Screening films with (010) faces for a set band gap

We search 11 films with (010) faces for a band gap of 2.00 eV, allowing 0.07 eV either way. One candidate at a time, the band gap is calculated with HSE06 in the unnamed code. Here are the values of mean nearest-neighbour distance for the candidates, known from earlier calculations.

```
candidate          crystal structure    film  mean nearest-neighbour distance (Å)
Zn4CdTeSe4(010)                 Imm2   6.2 Å                                 2.48
Mg2Cd3Te3Se2(010)                 Cm   8.9 Å                                 2.64
Ag2SiTe3(010)                 Cmc2_1   3.8 Å                                 2.53
Ba3MoO6(010)                    C2/m   6.0 Å                                 2.10
Ba2ZnAsN(010)                 P2_1/m   6.2 Å                                 2.23
SrAgBiSe3(010)                P2_1/m   8.4 Å                                 2.72
Ga2O3(010)                      Pbcn  10.0 Å                                 1.90
HfO2(010)                       Pnma   8.2 Å                                 2.06
Mg6Se5S(010)                    C2/m  11.5 Å                                 2.59
ZnCd2Hg2S5(010)                   Cm   4.1 Å                                 2.38
SrW2O6(010)                     C2/m  13.2 Å                                 1.93
```

When choosing among films with (010) faces, it helps that a larger mean nearest-neighbour distance has mostly gone with a smaller band gap in earlier results for such crystals. We let this guide the search.

The search opens with Mg6Se5S(010), whose calculated band gap is 2.15 eV. The value lies above the target, so we turn to Mg2Cd3Te3Se2(010), whose mean nearest-neighbour distance of 2.64 Å is larger. It comes out at 2.65 eV. Mg2Cd3Te3Se2(010) did not behave as the rule of thumb suggested: its result moved away from the target. So the mean nearest-neighbour distance is not the whole story, and we keep searching. We are too high, which points to a crystal with a larger mean nearest-neighbour distance. With 2.72 Å, SrAgBiSe3(010) fits, and it gives 2.02 eV. SrAgBiSe3(010) meets the target with 2.02 eV, after three runs.